Among 12 crystals of four elements, I am looking for one with a transverse speed of sound of 1.5 km/s, within 0.1 km/s. I calculate the transverse speed of sound one candidate at a time with SOGGA in VASP 6.6.1. Here are the known values of the volume per atom for the candidates, taken from earlier calculations.

```json
[
  {"candidate": "NaGa2AgSe4", "structure": "I-4", "volume per atom (Å³)": 25.050},
  {"candidate": "In4SeC2S", "structure": "I-4", "volume per atom (Å³)": 20.867},
  {"candidate": "Mg2AlCuSe4", "structure": "I-42m", "volume per atom (Å³)": 23.452},
  {"candidate": "Zn2BeSeS2", "structure": "I-4m2", "volume per atom (Å³)": 18.247},
  {"candidate": "MgZn2SeS2", "structure": "I-4m2", "volume per atom (Å³)": 21.169},
  {"candidate": "InAgTeSe", "structure": "I2_12_12_1", "volume per atom (Å³)": 29.681},
  {"candidate": "Mg2GaAgSe4", "structure": "I-42m", "volume per atom (Å³)": 24.967},
  {"candidate": "YSc2InN4", "structure": "P4/mmm", "volume per atom (Å³)": 12.339},
  {"candidate": "Ti2Co3PtIr2", "structure": "C2/m", "volume per atom (Å³)": 12.723},
  {"candidate": "CuAgSi4P6", "structure": "Cm", "volume per atom (Å³)": 18.200},
  {"candidate": "Zr2SiGeO8", "structure": "I-4m2", "volume per atom (Å³)": 11.286},
  {"candidate": "Hf2SiGeO8", "structure": "I-4m2", "volume per atom (Å³)": 11.054}
]
```

I used a trend from earlier results for crystals of four elements. Those with a larger volume per atom mostly have a lower transverse speed of sound.

I started with Mg2GaAgSe4. Its transverse speed of sound comes out as 1.9 km/s. Since the result is too high, I moved to NaGa2AgSe4, whose volume per atom is larger at 25.050 Å³. The result is 1.5 km/s. This crystal is the one that matches the target of 1.5 km/s, so the search is complete.